Which of these 12 crystals of space group Imm2 that contain antimony has a band gap of 1.27 eV, to within 0.05 eV? To find out, we calculate the band gap for one candidate at a time, using r2SCAN in GPAW. Earlier calculations give us the formation energy of every candidate. These values are collected in the following table.

```
candidate   formation energy (eV/atom)
In2BSb3                         0.0812
AlGa2Sb3                       −0.2541
GeSb2Te2S2                     −0.0720
In2AuSb3                       −0.0673
In8Sb6AsP                      −0.2564
Al2B3Sb5                        0.2006
Al3Sb2As                       −0.3771
In3SbAs2                       −0.3336
GaIn2SbAs2                     −0.3494
Al2GaSb3                       −0.2651
Al3Ga2Sb5                      −0.2636
Al2Ga3Sb5                      −0.2580
```

Among crystals of space group Imm2 that contain antimony, a higher formation energy mostly goes together with a smaller band gap, as earlier results show. This gives us a useful hint for choosing the next candidate.

1. We begin the search with In8Sb6AsP. The result is 0.00 eV.
2. Since the value is too low, a crystal with a lower formation energy is chosen next. This is Al3Sb2As, with −0.3771 eV/atom, and it gives 1.36 eV.
3. Joining the last two results with a straight line points to a formation energy near −0.3691 eV/atom. We choose GaIn2SbAs2, whose formation energy of −0.3494 eV/atom is closest, and get 0.18 eV.

The search has now run its course without finding the crystal it was looking for. Based on the results and the rule we followed, the formation energy of that crystal should lie between −0.3771 eV/atom and −0.3494 eV/atom. The remaining candidates all lie outside this range. For reference, the closest result was that of Al3Sb2As, at 1.36 eV.